# Finding a wanted mean nearest-neighbour distance among crystals that contain oxygen

I sought, among 13 crystals that contain oxygen, a crystal with a mean nearest-neighbour distance of 1.3878 Å within 0.0200 Å. The mean nearest-neighbour distance was computed with PBE in SIESTA 5.4.2, one candidate at a time. The table below gives the mean atomic mass of every candidate, which was known before the search began.

<table>
<tr><th>candidate</th><th>structure</th><th>mean atomic mass (u)</th></tr>
<tr><td>HfSi2O6</td><td>C2</td><td>36.74</td></tr>
<tr><td>LaAsO4</td><td>Cmc2_1</td><td>46.30</td></tr>
<tr><td>LuScO3</td><td>P3m1</td><td>53.58</td></tr>
<tr><td>NaLiTa2O6</td><td>Cmmm</td><td>48.78</td></tr>
<tr><td>Nb2RuWO8</td><td>Cmm2</td><td>49.89</td></tr>
<tr><td>AlHO2</td><td>Pnnm</td><td>15.00</td></tr>
<tr><td>ScZn2Al3O8</td><td>R-3m</td><td>27.48</td></tr>
<tr><td>NaRuO2</td><td>R-3m</td><td>39.01</td></tr>
<tr><td>BaLiLaHf3O9</td><td>P3m1</td><td>64.18</td></tr>
<tr><td>TiWO5</td><td>I4mm</td><td>44.53</td></tr>
<tr><td>Ba2CaWO6</td><td>I4/m</td><td>59.46</td></tr>
<tr><td>Ba2LaCu3O7</td><td>Pmmm</td><td>55.09</td></tr>
<tr><td>Mg3AlGaO6</td><td>R3m</td><td>24.15</td></tr>
</table>

To choose among the candidates, I rely on a trend seen in earlier results for crystals that contain oxygen: where the mean atomic mass is higher, the mean nearest-neighbour distance is mostly larger as well. I began with Nb2RuWO8, for which the mean nearest-neighbour distance comes out as 2.0007 Å. As the value is too high, I went on to Mg3AlGaO6, whose mean atomic mass of 24.15 u is lower. The calculation gives 1.9706 Å. This is too high, so I turned to a crystal with a lower mean atomic mass: AlHO2, whose mean atomic mass is 15.00 u. It gives 1.3930 Å. The search is over: this is the crystal that meets the target of 1.3878 Å.